The search covers 8 crystals that contain oxygen and stops at one whose mean nearest-neighbour distance is 1.964 Å, within 0.008 Å. Calculations use PBEsol in the unnamed plane-wave code, one candidate per run. Already known for every candidate is the mean atomic mass, listed here:

| candidate | structure | mean atomic mass (u) |
|---|---|---|
| Ba3ZnN2O | P4/mmm | 74.48 |
| RuO2 | I4_1/amd | 44.36 |
| YScSi2O7 | C2 | 27.46 |
| Y2Au2SO3 | Pm | 81.48 |
| MgZn2O3 | P3m1 | 33.84 |
| Ba2VMnO6 | P4/mmm | 47.65 |
| La3Ta2N3O4 | I-4m2 | 73.72 |
| PdRuO2 | R-3m | 59.87 |

Earlier results for crystals that contain oxygen show that those with a higher mean atomic mass mostly have a larger mean nearest-neighbour distance. The search uses this to choose the next candidate. The first candidate is Ba3ZnN2O, with a mean nearest-neighbour distance of 2.265 Å. Since the value is above the target, a crystal with a lower mean atomic mass is chosen next. This is MgZn2O3, at 33.84 u, and it gives 1.970 Å. With this value inside the tolerance, the crystal is the one sought, and the workflow finishes after two runs.